Selecting from crystals that contain arsenic by transverse speed of sound

We searched 11 crystals that contain arsenic for one with a transverse speed of sound of 3.1 km/s, to within 0.1 km/s. Candidates were calculated one after the other with MACE-MPA-0 in MACE.

From earlier calculations, the volume per atom of each candidate is known. We list these values here.

| candidate | volume per atom (Å³) |
|---|---|
| Al3SbAsP (Pmm2) | 24.2 |
| Ba2BiAsO6 (Fm-3m) | 15.1 |
| Si2AsP3O14 (P1) | 10.1 |
| GaB5Sb3As3 (Cm) | 17.5 |
| GaAlAs2 (P-4m2) | 23.6 |
| Cd2As2O7 (Fd-3m) | 11.2 |
| YAsO3 (R3m) | 18.0 |
| In2BAsP2 (I-4m2) | 21.7 |
| In6As5P (P3m1) | 29.2 |
| GaInSbAs (Pmm2) | 29.8 |
| Li5MoAs2N (P4/mmm) | 13.9 |

Among crystals that contain arsenic, a larger volume per atom mostly goes with a lower transverse speed of sound, according to earlier results. This guides which candidate to try next.

The first candidate is Si2AsP3O14, whose transverse speed of sound comes out as 5.1 km/s. Too high a value calls for a larger volume per atom. The next candidate is Al3SbAsP, at 24.2 Å³, and it gives 3.1 km/s. That matches the target of 3.1 km/s, so this is the crystal sought, found after two runs.